We determine, with PBE+D3(BJ) in GPAW 26.7.0, the biaxial strain in the (0001) plane at which GaIn3Te2Se2 (P3m1) attains a minimum direct gap of 0.33 eV to within 0.01 eV. Calculations are available only at -1, -0.5, 0 and +0.5 %.

The run at 0 % returns 0.24 eV.
A second point is needed, as the value is too low and its trend unknown. At -0.5 %, it is 0.33 eV.
This is within tolerance of the target, and no further runs are needed.